### Using the biaxial strain in the (001) plane to bring the density of MnFeNi4Pd2 (P4/mmm) to a wanted value

For MnFeNi4Pd2 (P4/mmm), we look for the biaxial strain in the (001) plane at which the density comes to 9.62 g/cm³, allowing a deviation of 0.01 g/cm³. Each run uses PBEsol in Quantum ESPRESSO 7.5. Calculations are available only at the following settings: -0.5, 0, +0.5 and +1 %.

To start, we try 0 %, which gives 9.71 g/cm³.

Recall that stretching a crystal usually lowers its density. The value so far being too high, the next run takes +1 %, and the result is 9.62 g/cm³. This is within the tolerance, so the search ends.